The task is to find, among 10 crystals that contain silicon, a crystal whose band gap is 3.2 eV, allowing a deviation of 0.1 eV. We calculate the candidates one after another with PBEsol in GPAW 26.7.0. These calculations start from crystal structures that had been relaxed with r2SCAN.

Before we begin, we collect the known values of mean atomic mass for all candidates in a table.

| candidate | mean atomic mass (u) |
|---|---|
| ZrTiMo2Si4 (Pmm2) | 55.4 |
| SiGe5N8 (F-43m) | 35.9 |
| Y2Si2S7 (C2/m) | 41.7 |
| ZrTiSi2O8 (P3) | 26.9 |
| SiGeO4 (Pnc2) | 27.5 |
| ZrTiTa2Si2 (Amm2) | 92.9 |
| Si7Sn (P3m1) | 39.4 |
| TiSiO4 (P-3m1) | 23.3 |
| SnSiO4 (P-42_1m) | 35.1 |
| TiV4Si3 (I4/mcm) | 42.0 |

To choose among the candidates, we can draw on earlier results for crystals that contain silicon. In these, crystals with a higher mean atomic mass mostly have a smaller band gap. Our starting candidate is ZrTiTa2Si2, whose band gap is found to be 0.0 eV. Because this is too low, the next run is for ZrTiMo2Si4, a crystal with a lower mean atomic mass (55.4 u). It yields 0.0 eV. The result falls short of the target. Following the rule of thumb, we move to a lower mean atomic mass and calculate TiSiO4, whose mean atomic mass is 23.3 u. The result is 3.3 eV. This crystal therefore meets the target of 3.2 eV, and the search is complete. It took three runs.